The question here is at which pressure the band gap of Zr3HfO8 (C2/m) comes within 0.01 eV of 3.53 eV. I answered it with LDA calculations in GPAW 26.7.0. I can only run the calculation at the following settings: 0, 4, 8 and 16 GPa.

A first calculation at 0 GPa gives 3.42 eV. The first run was at an extreme setting and gave a value that was too low. Only settings on one side of it remain, so I continued with 8 GPa, which gives 3.49 eV. A straight line through the last two runs reaches the target at about 12.6 GPa. The nearest setting available is 16 GPa, which gives 3.55 eV. Neither 8 GPa nor 16 GPa gives a result within the tolerance, although 3.53 eV lies between the two, and no setting lies between them. I report 16 GPa as the closest, at 3.55 eV. A straight line through both results meets 3.53 eV at about 13.3 GPa.